Using PBEsol in VASP, we searched for the strain along [110] under uniaxial stress at which the mean nearest-neighbour distance of SnO2 (Fd-3m) equalled 2.1004 Å within 0.0009 Å. Calculations were limited to the settings -3.6, -2.4, -1.2 and 0 %.

We began at 0 % and obtained 2.1074 Å. The result so far was too high. Since stretching a crystal usually moves its atoms apart, the next run used −2.4 %, which gave 2.0979 Å. The results at −2.4 % and 0 % enclosed the target, so −1.2 % was chosen next. This gave 2.1025 Å. Between −2.4 % and −1.2 % there were no further settings to try. The target, 2.1004 Å, lay between their results, and both missed it by more than the tolerance. The closest result was 2.1025 Å, from −1.2 %. A linear interpolation reached the target at about −1.7 %.